Search among crystals of three elements for a target minimum direct gap

Among 15 crystals of three elements, a crystal with a minimum direct gap of 10.68 eV, within 0.30 eV, is sought. Each minimum direct gap comes from a G0W0@PBE calculation in VASP 6.6.1, done one candidate after another. Structures used here come from an earlier relaxation with PBEsol. Known values of mean atomic mass for all candidates are as follows.

| candidate | mean atomic mass (u) |
|---|---|
| AgPO3 (R3m) | 37 |
| ScAlO3 (P3m1) | 24 |
| Sn2CO2 (I-4m2) | 56 |
| NaNbS3 (R3c) | 42 |
| CaLiF3 (cubic perovskite) | 21 |
| HfSi3O8 (C2/m) | 33 |
| HfTiS4 (Pc) | 59 |
| BaSrF4 (P4/nmm) | 50 |
| Al3AsP2 (P3m1) | 36 |
| Sc3InN4 (P4/mmm) | 38 |
| Be4Te3Se (P-4m2) | 62 |
| In2AuCl3 (P-3m1) | 89 |
| K2TiCl6 (Fm-3m) | 38 |
| Al5GaN6 (P3m1) | 24 |
| Ge2SnO6 (C2) | 40 |

In earlier results for crystals of three elements, crystals with a higher mean atomic mass mostly show a smaller minimum direct gap, and the candidates are chosen accordingly. Al3AsP2 is the first candidate. Its minimum direct gap is 3.27 eV. Since the result is too low, ScAlO3 is chosen for its lower mean atomic mass (24 u). It gives 5.46 eV. Too low. Next comes CaLiF3, whose mean atomic mass is lower at 21 u, and it gives 10.81 eV. This matches the target of 10.68 eV within the tolerance, and after three runs the crystal sought has been found.